Calculations with LDA in CP2K 2026.2 are used to identify which of 8 crystals that contain silicon reaches a band gap of 0.5 eV, within 0.1 eV, by taking the candidates one at a time. The structures used here were not relaxed with the same method but had been relaxed beforehand with PBEsol.

Each candidate's mean atomic mass, known beforehand, appears in the table that follows.

```
candidate         mean atomic mass (u)
Ge2SiN4 (P2_1/m)                    33
CoNiSi4 (R-3m)                      38
SiC (P3m1)                          20
Si7Ge (Cm)                          34
Zn4SiGeO8 (P3m1)                    35
Al2SiGeO7 (Cm)                      24
FeMoSi2 (P2_1)                      52
Si2Ge (P3m1)                        43
```

Since earlier results for crystals that contain silicon show that a higher mean atomic mass mostly goes with a smaller band gap, the mean atomic mass of each candidate serves as a guide in choosing which one to try. For the first candidate, FeMoSi2, the band gap is found to be 0.0 eV. Because the last value is too low, the next candidate should have a lower mean atomic mass. Si2Ge, at 43 u, is chosen and yields 0.5 eV. This crystal is therefore the one the search was looking for.